Which biaxial strain in the (110) plane brings the minimum optical phonon frequency of GeO2 (rutile) to 193.81 cm⁻¹, give or take 1.00 cm⁻¹? The calculations below, done with rigid-ion Morse in LAMMPS, settle it. As for the grid, it covers 0, +0.75, +1.5 and +2.25 % and nothing in between, since no other settings could be run.

A first run at 0 % yields 217.81 cm⁻¹. With the first run at the end of the range already too high, the search could only move one way. Running +0.75 % gave 211.03 cm⁻¹.

The last two results, joined by a straight line, hit the target at roughly +2.65 %. So next is +2.25 %, giving 193.62 cm⁻¹. That matches 193.81 cm⁻¹ within tolerance, so the search is done.